Setting the maximum zone-centre vibration frequency of ZnInAsTe (R3m) by means of the share of As replaced by P

I searched for the share of As replaced by P at which the calculated maximum zone-centre vibration frequency of ZnInAsTe (R3m) equals 325 cm⁻¹ within 4 cm⁻¹. All runs used r2SCAN in the unnamed plane-wave code. Only a fixed set of settings could be run, namely 0, 33.3, 66.7 and 100 %.

A first run at 100 % resulted in 336 cm⁻¹. Since the first result, taken at the outermost setting, was too high, only one direction was left to explore. The next run used 66.7 % and returned 327 cm⁻¹. This is within the tolerance, so the search ended there after two runs.